The band gap of 9 crystals of space group P-43m is calculated one by one with TPSS (VASP 6.6.1) until one reaches 2.8 eV within 0.1 eV. Table of candidates with mean atomic mass, known in advance:

```
candidate  mean atomic mass (u)
Ga3AlAs4                   67.0
Li3NbS4                    30.2
Zn4TeSe3                   78.3
Al3BN4                     18.5
Zn3CdS4                    54.6
ZnCd3S4                    66.4
TaCu3S4                    62.5
AlB3As4                    44.9
Cu3PSe4                    67.2
```

Among crystals of space group P-43m, those with a higher mean atomic mass have mostly had a smaller band gap in earlier results, so the search uses mean atomic mass as a guide.

Run 1, Zn3CdS4: band gap 1.9 eV.

This is too low, so the next candidate has a lower mean atomic mass: AlB3As4, with 44.9 u. It gives 0.9 eV.

AlB3As4 moved the result away from the target, against the rule of thumb. Mean atomic mass does not decide alone. Search continues. To bring the result up, Al3BN4 is calculated next, with a lower mean atomic mass of 18.5 u. It gives 3.4 eV.

Linear estimate puts the mean atomic mass at about 24.8 u, so Li3NbS4 (30.2 u) is next. It gives 2.9 eV.

Accepted as the crystal looked for. Total: four runs.